For In2SeS (Pmn2_1), the biaxial strain in the (001) plane is sought at which the band gap equals 1.643 eV to within 0.020 eV. Each run uses r2SCAN in VASP. The available settings are limited to -1.6, -0.8, 0, +0.8 and +1.6 %.

The first run, at 0 %, gives 1.558 eV. This falls short of the target. A second run at +0.8 % is needed to find the direction, and it gives 1.634 eV. The result lies within the tolerance, so the search stops here.